Task: find the pressure at which the density of Hf2WSiO8 (Pm) reaches 8.899 g/cm³, within 0.008 g/cm³. We answer this with vdW-DF-C09 calculations in SIESTA. You can run the calculation at 0, 1.5, 3 and 4.5 GPa, but at no other setting.

Run 1 is at 0 GPa. We get 8.733 g/cm³. So far the result is too low. We use a known fact here: pressure raises the density. This points to 3 GPa, which gives 8.844 g/cm³. We draw a straight line through the last two results. It meets the target at about 4.5 GPa. We run at 4.5 GPa, the closest setting we have, and get 8.903 g/cm³. We are close enough to 8.899 g/cm³ now, so we stop. In total we made three runs.